Calculations with PET-OMat-S, run in UPET, were set up to find the strain along [0001] under uniaxial stress at which the uniaxial stress of Ti7CN6 (R-3m) reached 4.00 GPa, give or take 0.90 GPa. Only a fixed set of settings was available for the simulations: -2.4, -1.2, +1.2 and +2.4 %.

The search began at -2.4 %, which gave -8.95 GPa.

The value so far was too low. Since more stretching needs more tensile stress, the next run used +1.2 %, which gave 4.43 GPa.

The value was within the tolerance of the target, which ended the search after two runs.